Finding a target minimum direct gap among crystals that contain cadmium

We search 11 crystals that contain cadmium for a minimum direct gap of 1.2 eV within 0.1 eV, running SCAN in GPAW 26.7.0 on one candidate after another.

Earlier calculations give the volume per atom of each candidate, as listed below.

| candidate | structure | volume per atom (Å³) |
|---|---|---|
| Cd2TeSe | P-4m2 | 31.435 |
| Mg2CdAs2 | P-3m1 | 21.899 |
| CsCdF3 | cubic perovskite | 17.794 |
| Cd2TeSe | P3m1 | 31.470 |
| ZnCdSn2O6 | R3 | 12.066 |
| ZnCdSe2 | P3m1 | 25.395 |
| CdS | rock salt | 20.137 |
| Cd2TeSe | R3m | 31.444 |
| CdZnS2 | P3m1 | 22.120 |
| CdS | zinc blende | 25.068 |
| CdTe | zinc blende | 34.465 |

Among crystals that contain cadmium, those with a larger volume per atom mostly have a smaller minimum direct gap, according to earlier results. We use this to choose the next candidate.

1. The first calculation, for CsCdF3, returns a minimum direct gap of 5.3 eV.
2. The result exceeds the target. We move to a larger volume per atom and take CdTe (34.465 Å³), which yields 1.0 eV.
3. Fitting a straight line to the last two points gives a volume per atom of roughly 33.690 Å³. Of the remaining crystals, Cd2TeSe (P3m1) comes closest at 31.470 Å³. It yields 0.6 eV.
4. Against expectation, Cd2TeSe (P3m1) shifts the result away from the target. We conclude that volume per atom alone does not control it and continue. To raise the value, we pick a crystal with a smaller volume per atom, Cd2TeSe (P-4m2) at 31.435 Å³. It gives 0.8 eV.
5. Below target. Next comes ZnCdSe2, with a smaller volume per atom (25.395 Å³), and the result is 1.2 eV.

This crystal fits the target of 1.2 eV, and the search stops here.